### Finding the pressure at which Li2BiSbS4 (Pmma) reaches a target density

Which pressure gives Li2BiSbS4 (Pmma) a density of 4.74 g/cm³? We accept results within 0.01 g/cm³. The calculations use GPAW with PBE. The available settings are 0, 0.5, 1 and 1.5 GPa. Runs at any other setting are not possible.

The first run, at 0 GPa, gives 4.66 g/cm³. The last run gives a value that is too low. The next setting follows from the fact that pressure raises the density. It is 1 GPa, and it gives 4.74 g/cm³. This meets the target. The search is over after two runs.